## Matching a target ionisation energy within a set of films that contain silicon

The task is to find, among 10 films that contain silicon, a crystal whose ionisation energy is 5.03 eV within 0.10 eV. We use r2SCAN in VASP 6.6.1 and calculate one candidate after the other. The table below lists the band gap for each candidate, taken from earlier calculations.

| candidate | crystal structure | film | band gap (eV) |
|---|---|---|---|
| GaSiO3(11-20) | P-31m | 7.0 Å | 3.825 |
| TiSiO4(100) | C2/m | 4.4 Å | 1.925 |
| ZrSiC2(10-10) | P6_3mc | 14.2 Å | 0.246 |
| Si5Ge(100) | Imm2 | 7.8 Å, H-capped | 1.415 |
| HfSiO4(110) | I4_1/amd | 9.3 Å | 5.101 |
| SiO2(100) | I4_1/amd | 5.3 Å | 4.848 |
| CdSiSbN(11-20) | P3m1 | 3.9 Å | 1.839 |
| Si3N4(0001) | P6_3/m | 7.3 Å | 2.370 |
| SiGe2(101) | I4_1/amd | 3.9 Å, H-capped | 2.273 |
| Si2GeN4(010) | P2_1/m | 7.4 Å | 1.342 |

Earlier results tell us something useful here: among films that contain silicon, the ionisation energy is mostly higher when the band gap is larger. The choice of candidates follows this trend.

For SiO2(100), our first candidate, the calculation gives 7.12 eV. The value is too high, so we choose Si3N4(0001), which has a smaller band gap of 2.370 eV. The calculation gives 5.95 eV. From a linear estimate based on the last two runs, the target should lie at a band gap near 0.421 eV. The closest candidate left is ZrSiC2(10-10), with 0.246 eV. Its result is 3.08 eV. A straight line through the last two results puts the target at a band gap of about 1.689 eV. Of the remaining candidates, CdSiSbN(11-20) (1.839 eV) comes nearest, and it gives 5.08 eV. We have found it: CdSiSbN(11-20), with 5.08 eV, after four runs.